# Finding a suitable minimum direct gap among crystals that contain zinc

Using LDA in ABINIT, we calculate the minimum direct gap of 10 crystals that contain zinc one at a time until one reaches 2.25 eV, within 0.07 eV.

Each candidate's mean nearest-neighbour distance is known from earlier calculations. These values are shown below.

```
candidate,structure,mean nearest-neighbour distance (Å)
Mg3ZnO4,P3m1,1.9502
CaZnSi2O6,C2/c,1.7153
MgZnSe2,R3m,2.4428
Zn2HgS3,P3m1,2.3220
LiZnN,half-Heusler,2.0716
LiZnP,half-Heusler,2.4234
KZnAs,P6_3/mmc,2.7377
MgZnTe2,R3m,2.6389
MgZnO2,R3m,1.9437
SrHf2ZnO6,P4/mmm,2.1690
```

Among crystals that contain zinc, a larger mean nearest-neighbour distance has mostly gone together with a smaller minimum direct gap in earlier results, and the search makes use of this. We begin with MgZnTe2, for which the calculation gives 1.31 eV. Being below the target, this result leads us to LiZnP, which has a smaller mean nearest-neighbour distance of 2.4234 Å. The calculation returns 1.76 eV. The last two results, joined by a straight line, point to a mean nearest-neighbour distance of about 2.1887 Å. We take SrHf2ZnO6, whose mean nearest-neighbour distance of 2.1690 Å is closest, and obtain 0.52 eV. The result for SrHf2ZnO6 moved away from the target, against the rule of thumb, so the mean nearest-neighbour distance is evidently not all that matters. The search continues. Being below the target, this result leads us to CaZnSi2O6, which has a smaller mean nearest-neighbour distance of 1.7153 Å. The calculation returns 4.55 eV. Fitting a straight line to the last two results places the target at a mean nearest-neighbour distance of about 1.9742 Å. Among those left, Mg3ZnO4 with 1.9502 Å comes closest, and the calculation returns 2.23 eV. This crystal is therefore the one being looked for, and the search stops.